The search described below seeks the strain along [001] under uniaxial stress at which ZrC (rock salt) has a density of 6.37 g/cm³, within 0.01 g/cm³, with every run done with PBE in VASP. Runs are available at 0, +1.5, +3 and +4.5 % and at no other settings, which means the setting in question can only be one of these.

A first calculation at +3 % yields 6.43 g/cm³. It is known that stretching a crystal usually lowers its density. With the current value too high, this pointed the search toward +4.5 %, and the run there gave 6.37 g/cm³. That is close enough to 6.37 g/cm³ to fall within the tolerance, and no further runs were needed.